# The volume per atom of crystals that contain aluminium: a screening study

The task is to find, among 13 crystals that contain aluminium, one with a volume per atom of 24.6 Å³, within 0.5 Å³. Candidates are calculated one after another with PBE+D3(BJ) in VASP 6.6.1. The mean atomic mass of each candidate is already known and is listed below.

| candidate | mean atomic mass (u) |
|---|---|
| Al3Pd (Cu3Au type) | 47 |
| AlNi (CsCl type) | 43 |
| AlSn (WC type) | 73 |
| Al2O3 (R-3c) | 20 |
| AlN (wurtzite) | 20 |
| SrAlSi (P-6m2) | 48 |
| Al32Si (Pm) | 27 |
| AlP (P6_3mc) | 29 |
| Al2H2Cl (P3m1) | 18 |
| K2LiAlH6 (Fm-3m) | 12 |
| AlSi16 (P1) | 28 |
| AlP8 (Pmm2) | 31 |
| Al2O3 (P-6m2) | 20 |

The choice is guided by earlier results for crystals that contain aluminium, in which a higher mean atomic mass mostly goes with a larger volume per atom.

Starting with K2LiAlH6, we obtain 11.3 Å³. The result is too low. Going to a higher mean atomic mass leads us to SrAlSi (mean atomic mass 48 u), with a result of 24.0 Å³. The value is too low. AlSn, whose mean atomic mass is higher at 73 u, comes next and gives 24.3 Å³. The result is within the tolerance, so this is the crystal we were looking for.